## Tuning the lattice parameter a of HfTeF2 (P4/mmm) by share of F replaced by H

The question here is at which share of F replaced by H the lattice parameter a of HfTeF2 (P4/mmm) comes within 0.010 Å of 3.990 Å. I answered it with PBEsol calculations in GPAW. The answer has to come from runs at 0, 25, 75 and 100 %, as I cannot run at any other setting.

I started at 25 %, which gives 4.090 Å.

That is too high, and one run does not show which way to go, so I made a second run at 100 %. It gives 3.884 Å.

A straight line through the two latest runs points to about 61 %. The nearest available setting is 75 %, where I obtained 3.989 Å.

With this result the search is finished, after three runs in total.

All runs are collected in the following table in the order in which they were carried out.

| share replaced (%) | a (Å) |
|---|---|
| 25 | 4.090 |
| 100 | 3.884 |
| 75 | 3.989 |